My aim was to find the pressure for which the volume per atom of YZrHf2 (P-6m2) comes to 23.314 Å³ with an accuracy of 0.030 Å³. I did this with PBEsol in VASP 6.6.1. The settings available to me were 0, 0.5, 1 and 1.5 GPa, and no others.

I began with a run at 0 GPa, which gave 23.529 Å³. Because pressure lowers the volume per atom, and my value was too high, I tried 1 GPa next and obtained 23.261 Å³.

Because the target fell between the values at 0 GPa and 1 GPa, I picked 0.5 GPa as a point in between, which gave 23.394 Å³. I found no setting that works. The neighbouring settings 0.5 GPa and 1 GPa give results on either side of 23.314 Å³, yet both are outside the tolerance. Of the two, 1 GPa comes closest with 23.261 Å³, and a linear estimate puts the target at about 0.80 GPa.